Finding the biaxial strain in the (001) plane that sets the volume per atom of NbCoSn (half-Heusler)

Which biaxial strain in the (001) plane brings the volume per atom of NbCoSn (half-Heusler) to 16.70 Å³ within 0.03 Å³? Runs with PBEsol in VASP answer this. The search is limited to -1.5, -0.75, 0, +0.75 and +1.5 %. Runs at other settings are not possible.

At 0 %, the first run gives 17.04 Å³. The value so far is too high. Since stretching a crystal usually gives it more volume, the next setting is -0.75 %. It gives 16.86 Å³. A straight line through the last two runs reaches the target near -1.42 %. The closest available setting is -1.5 %, which gives 16.69 Å³. That matches 16.70 Å³ within the tolerance, and the search is done.